Band gap of crystals of two elements: search for a target value

To find which of 11 crystals of two elements has a band gap of 3.55 eV within 0.09 eV, candidates are calculated singly with r2SCAN+rVV10 in the unnamed plane-wave code. The table lists the known mean atomic mass of every candidate.

```
candidate,structure,mean atomic mass (u)
Rb2S,antifluorite,67.67
Li2Te,antifluorite,47.16
CaO,P6_3/mmc,28.04
PbS,Pnma,119.63
PbI2,P6_3mc,153.67
SrO,zinc blende,51.81
PbI2,CdI2 type,153.67
AlN,rock salt,20.49
As2Se,I4_1/amd,76.27
CoCl2,R-3m,43.28
AgCl,CsCl type,71.66
```

Among crystals of two elements, a higher mean atomic mass has mostly gone with a smaller band gap in earlier results. The search uses this to pick the next candidate.

The search starts with AgCl, which gives 1.20 eV.

With the value too low, the next candidate is AlN, with a lower mean atomic mass (20.49 u). It yields 5.54 eV.

Linear estimation places the target at a mean atomic mass near 43.95 u. Among the candidates left, CoCl2 lies nearest, at 43.28 u, and its result is 1.51 eV.

A linear estimate from the last two results gives a mean atomic mass of about 31.74 u. Of the remaining candidates, CaO (28.04 u) is closest. It yields 3.56 eV.

This crystal meets the target of 3.55 eV, so the search stops here.